We look among 12 crystals that contain cobalt for one with a minimum direct gap of 1.288 eV, within 0.040 eV. The minimum direct gap is calculated for one candidate at a time, with PBEsol in VASP 6.6.1.

Known values of mean nearest-neighbour distance from earlier calculations:

| candidate | structure | mean nearest-neighbour distance (Å) |
|---|---|---|
| CoAsS | P2_13 | 2.2658 |
| Zr4CoIr3Sb4 | P-43m | 2.6639 |
| MgCo2O4 | spinel | 1.9119 |
| CoF2 | rutile | 1.9770 |
| CoF2 | P4_2/mnm | 1.9856 |
| LiCoO2 | R-3m | 1.9513 |
| ZnCoSiO4 | Imma | 1.8509 |
| ZrTiCo2Sb2 | P-4m2 | 2.5582 |
| Ti4CoIr3Sb4 | P-43m | 2.5724 |
| Hf4CoIr3Sb4 | P-43m | 2.6475 |
| ZrCoBi | half-Heusler | 2.6587 |
| AlCoO3 | R-3 | 1.8632 |

In earlier results for crystals that contain cobalt, a larger minimum direct gap mostly comes with a larger mean nearest-neighbour distance. Candidates are chosen with this in mind.

A first calculation, for MgCo2O4, gives 0.800 eV. Below the target, the search moves to a larger mean nearest-neighbour distance and takes CoAsS (2.2658 Å). This gives 1.114 eV. A straight line gives about 2.4619 Å for the mean nearest-neighbour distance. Among the remaining crystals, ZrTiCo2Sb2 (2.5582 Å) is nearest. The result is 1.138 eV. Since the value is too low, we try Zr4CoIr3Sb4. Its mean nearest-neighbour distance of 2.6639 Å is larger. The result is 1.293 eV. This is the crystal sought. In total, four runs were made.